The question was at which biaxial strain in the (0001) plane the volume per atom of CaCd2P2 (P-3m1) would come to 23.1 Å³, with a tolerance of 0.1 Å³. Calculations with PET-OMat-S in UPET were used to answer it. Runs were limited to -2, -1, 0, +1 and +2 %, and the answer was sought among these settings only.

The search began with a run at −1 % and a result of 22.5 Å³. So far the value had been too low. It is established that stretching a crystal usually gives it more volume, so 0 % was chosen for the next run, and it gave 22.8 Å³. A linear estimate from the last two runs put the target at about +1.0 %, so we ran at +1 %, the closest setting available. It gave 23.1 Å³. This met the requirement, and no further runs were made.